The question addressed here is at which strain along [100] under uniaxial stress the transverse strain of Ba2CaNb3O9 (Cmmm) reaches 0.47 %, within 0.07 %, and calculations with the unnamed code at the PBEsol level are used to answer it. Because runs can be performed only at -2, -1, +1 and +2 %, the discussion that follows is confined to these settings.

The search begins at −2 %, where the result is 0.65 %. The result so far was too high, and since a crystal that is stretched in one direction usually shrinks across it, the next run used −1 %, which gave 0.32 %. The target of 0.47 % falls between the results for −2 % and −1 %, two neighbouring settings, and since neither is within the tolerance, the search concluded without a match. The closest result is that of −1 %, at 0.32 %, while a straight line between the two points meets the target at about −1.5 %.